The aim is to find which of 10 crystals that contain nitrogen has a band gap of 0.4 eV, within 0.1 eV. The band gap is calculated for one candidate at a time, with LDA in GPAW. Each crystal structure had first been relaxed using PBE. For all candidates, the mean atomic mass is known in advance. It is listed in the following table.

```
candidate,mean atomic mass (u)
TaW2CN2 (Amm2),98.1
Al4GaN5 (C2/m),24.8
HfCrN2 (P4/mmm),64.6
SiGeC4N8 (P-43m),18.6
Al2GaBN4 (Cm),23.8
Al2InBN4 (P3m1),29.5
Ta2Nb2CN3 (P3m1),75.2
YScAl2N4 (Pmm2),30.5
Al2Ga3SbN6 (Cm),39.1
Hf3Ti5N8 (P4mm),55.4
```

The choice of candidates rests on earlier results for crystals that contain nitrogen. In these, the band gap is mostly smaller where the mean atomic mass is higher. Beginning with Al4GaN5, the calculated band gap is 3.1 eV. Since the result is too high, HfCrN2 is chosen next for its higher mean atomic mass of 64.6 u. It yields 0.0 eV. A straight line through the last two points indicates a mean atomic mass of about 59.5 u, and Hf3Ti5N8, whose mean atomic mass of 55.4 u is the nearest among the rest, returns 0.0 eV. Being below the target, this calls for a candidate with a lower mean atomic mass. Al2Ga3SbN6, at 39.1 u, gives 0.4 eV. This value is within the tolerance. The search thus ends after four runs with this crystal.